Which of 11 crystals that contain tin has a maximum zone-centre phonon frequency without LO shift of 214.4 cm⁻¹, within 20.0 cm⁻¹? The maximum zone-centre phonon frequency without LO shift is calculated with MACE-MPA-0+D3(BJ) in MACE 0.3.16, one candidate at a time.

The table lists the mean nearest-neighbour distance of each candidate from earlier calculations.

| candidate | structure | mean nearest-neighbour distance (Å) |
|---|---|---|
| Ga8GeSnO16 | P-1 | 1.881 |
| SnSe2 | CdI2 type | 2.722 |
| Si2SnCO8 | P3 | 1.550 |
| ZnSnO2 | P4mm | 2.074 |
| CaHfSnPbO6 | F-43m | 2.210 |
| SiGe2SnO8 | Cmm2 | 1.857 |
| ZnSnO3 | C2/m | 1.973 |
| KLaSn2O6 | P4/mmm | 2.194 |
| CdSn5O6 | Cm | 2.206 |
| Mg2SiSnO6 | Cm | 1.877 |
| ZrSn3S8 | P2/m | 2.567 |

In earlier results for crystals that contain tin, mean nearest-neighbour distance and maximum zone-centre phonon frequency without LO shift mostly move in opposite directions, a larger mean nearest-neighbour distance coming with lower values of maximum zone-centre phonon frequency without LO shift. The next candidate is chosen accordingly.

First comes Mg2SiSnO6, which gives 844.0 cm⁻¹.

This is more than the target, which points toward a larger mean nearest-neighbour distance. SnSe2, with 2.722 Å, gives 212.5 cm⁻¹.

Being close enough to 214.4 cm⁻¹, this crystal ends the search.